Finding the shear strain between [001] and [110] that gives MgO (rock salt) a target minimum direct gap

For MgO (rock salt), the shear strain between [001] and [110] is varied until the minimum direct gap comes to 4.917 eV within 0.010 eV. Runs use VASP with LDA. Calculations can be run at 0, +1.5, +3 and +4.5 % and at no other settings.

A first run at 0 % yields 5.037 eV.

The first run used an end of the available range and gave a value above the target. Only settings on one side remain, so +3 % is run next. It gives 4.910 eV.

That is close enough to 4.917 eV, and no further runs are made.

By interpolation, the setting for exactly 4.917 eV is about +2.83 %.